Among 9 crystals of space group C2/m, a crystal with a transverse speed of sound of 1.222 km/s, within 0.080 km/s, was sought by calculating the transverse speed of sound of one candidate after another with PET-OMAD-S in UPET 0.3.1. The table below lists the candidates together with their mean nearest-neighbour distance, taken from earlier calculations.

```
candidate   mean nearest-neighbour distance (Å)
V2ZnCdO7                                  1.784
Mg3SbAs                                   2.716
ZrTi2Mo2N5                                2.075
Na2LiCo3O6                                1.988
TaV4                                      2.534
ZrHf4C5                                   2.303
InSb                                      3.246
Cd8TeSe7                                  2.795
TiTa2W2C5                                 2.140
```

In earlier results for crystals of space group C2/m, the transverse speed of sound mostly falls as the mean nearest-neighbour distance rises, and this relation guided which candidate came next.

The first candidate is Cd8TeSe7, whose transverse speed of sound comes out as 2.010 km/s. Too high a value calls for a larger mean nearest-neighbour distance, so InSb, with 3.246 Å, follows and gives 1.189 km/s. Its result meets the target of 1.222 km/s within the tolerance, which identifies it as the crystal sought.